This search looks for the biaxial strain in the (0001) plane that brings the mean nearest-neighbour distance of TiTaSi2 (R-3m) to 2.5186 Å within 0.0010 Å, using MACE 0.3.16 with MACE-MPA-0. The set of settings that can be run is fixed to -1, 0, +1 and +2 %.

We start at +1 % and get 2.5355 Å. We know that stretching a crystal usually moves its atoms apart. With the current value too high, the workflow steps to 0 % and obtains 2.5267 Å. A straight line through the last two runs reaches the target at about -0.9 %. The nearest available setting is -1 %, which gives 2.5186 Å. Since the value is within the tolerance, the workflow stops at this point.